The aim is a maximum zone-centre phonon frequency without LO shift of 327.6 cm⁻¹, within 20.0 cm⁻¹, among 8 crystals that contain molybdenum. Each candidate gets its own MACE-MPA-0 calculation in MACE.

The mean atomic mass of each candidate is already known and is listed below.

| candidate | mean atomic mass (u) |
|---|---|
| PtMoSi (half-Heusler) | 106.4 |
| CrMoC2 (P4/mmm) | 43.0 |
| AlMo4Se8 (F-43m) | 80.2 |
| Cu7Mo6 (R-3m) | 78.5 |
| CrMoPb2O8 (I-4m2) | 57.5 |
| W2Mo3N5 (P-6m2) | 72.6 |
| MoTeO6 (P4mm) | 39.9 |
| Ca3HfMoO7 (I4mm) | 42.2 |

Guiding the choice: in earlier results for crystals that contain molybdenum, those with a higher mean atomic mass mostly had a lower maximum zone-centre phonon frequency without LO shift.

For PtMoSi, the first candidate, the calculated maximum zone-centre phonon frequency without LO shift is 234.6 cm⁻¹. Below target, so the next pick is AlMo4Se8, whose mean atomic mass, 80.2 u, is lower. Result: 315.8 cm⁻¹. That matches the target within tolerance, and the search ends with this crystal.